Calculations with r2SCAN in VASP 6.6.1 were performed for one candidate at a time, in order to identify among 14 point defects in crystals that contain molybdenum one whose substitution energy is 2.4 eV, within 0.1 eV.

For each candidate, the change in volume per atom is known from previous calculations and is shown in the table below.

| candidate | crystal structure | defect | change in volume (%) |
|---|---|---|---|
| TiMoC2 | R-3m | V-doped, cell of 28 atoms | -0.93 |
| MoSiC2 | P6_3mc | As-doped, cell of 32 atoms | 3.59 |
| MoN | P6_3/mmc | C-doped, cell of 32 atoms | 0.25 |
| TiMoCN | P3m1 | Si-doped, cell of 32 atoms | 3.60 |
| MoSiAs | P4/nmm | Sb-doped, cell of 24 atoms | 3.24 |
| GaMo3 | Pm-3n | Al-doped, cell of 32 atoms | 0.04 |
| TiNb2MoSi8 | C222 | In-doped, cell of 24 atoms | 2.81 |
| WMoSi4 | P2 | Ge-doped, cell of 36 atoms | 0.54 |
| WMo7N8 | Pmm2 | Ta-doped, cell of 32 atoms | 0.46 |
| MoSi2 | P6_222 | Nb-doped, cell of 27 atoms | 0.93 |
| MoP | WC type | Gd-doped, cell of 36 atoms | 2.68 |
| MoSi3C4 | P3m1 | Sb-doped, cell of 32 atoms | 2.63 |
| ReMoTe2S2 | Imm2 | Sb-doped, cell of 24 atoms | 6.62 |
| TaNbMo4P6 | Cm | Sb-doped, cell of 24 atoms | 2.95 |

In the search, use was made of the tendency, seen in earlier results for point defects in crystals that contain molybdenum, of a larger change in volume per atom to go mostly with a higher substitution energy.

1. A value of 0.8 eV was obtained for the first candidate, Gd-doped MoP.
2. Too low a result led to the choice of a crystal with a larger change in volume per atom, namely Si-doped TiMoCN (3.60 %), which yielded 2.3 eV.

Since the result corresponds to the target of 2.4 eV, this crystal was taken as the one sought.